This section searches for the pressure that gives Si2GeSn3N8 (Cm) a minimum direct gap of 1.87 eV, with a tolerance of 0.01 eV. All runs use r2SCAN, as implemented in the unnamed code. The available settings are limited to 0, 2.5, 5 and 10 GPa.

We start at 5 GPa, which gives 1.74 eV.

The result is too low. With only one point the direction is unknown, so the next run is at 2.5 GPa, giving 1.68 eV.

A straight line through the two latest runs meets the target at roughly 10.4 GPa. The next run is therefore at 10 GPa, the nearest available setting, giving 1.86 eV.

This run is within the tolerance, and the search concludes after three runs.